# Candidates for a given reflectance at 589 nm among crystals of two elements

Among 14 crystals of two elements, a crystal with a reflectance at 589 nm of 31.21 %, within 2.00 %, is sought. Candidates are calculated one after the other with r2SCAN in VASP. Earlier calculations provide the band gap of every candidate, as shown below.

```
candidate,structure,band gap (eV)
ZnSe,rock salt,0.0
CaF2,fluorite,8.0
GaIr,Pnma,0.0
Cu5Sn,R32,0.0
ZnS,P6_3mc,2.8
Au5Sn,R32,0.0
HgS,rock salt,0.0
TiSe2,Pbcn,0.2
PbSe2,Pbcn,0.3
NbO2,Pbca,0.0
MgP4,P2_1/c,0.8
MgSe,zinc blende,3.3
TaAg3,P4/mmm,0.0
Pd3Sn,Cu3Au type,0.0
```

The selection is guided by a trend seen in earlier results for crystals of two elements: where the band gap is larger, the reflectance at 589 nm is mostly lower.

A first calculation was made for PbSe2, giving 35.89 %. Since the result was too high, ZnS was chosen next for its larger band gap of 2.8 eV. A value of 18.14 % was obtained. According to a straight line through the last two results, a band gap of about 1.0 eV is needed. The nearest remaining candidate, MgP4 (0.8 eV), gave 31.68 %. This is the crystal that was looked for, and no further candidates are examined. In total, three runs were required.